At what biaxial strain in the (001) plane does the density of CuBiTeO (P4/nmm) reach 8.747 g/cm³, within 0.009 g/cm³? We answer this with PET-OMat-S calculations in UPET. Keep the available settings in mind. They are -1, -0.5, 0, +0.5 and +1 %, and nothing in between.

At -0.5 %, the first run gives 8.699 g/cm³.

The last value was too low. Since stretching a crystal usually lowers its density, the right move is toward -1 %. The result there is 8.752 g/cm³.

Good, that is within the tolerance. No more runs are needed.

If we interpolate between the runs, the value hits exactly 8.747 g/cm³ at about -0.953 %.